## Finding the pressure at which VHgPb3P4 (P-43m) reaches a given lattice parameter a

VHgPb3P4 (P-43m): which pressure gives a lattice parameter a of 6.078 Å, to within 0.010 Å? Calculations with PBEsol in the unnamed code should answer this. Only 0, 2, 4, 6 and 8 GPa can be run, and nothing else is available.

First run at 0 GPa: 6.214 Å.

As the value is too high and pressure usually shortens the lattice parameters, the search moves to 4 GPa. This gives 6.083 Å. That meets the target of 6.078 Å within tolerance. No further runs needed.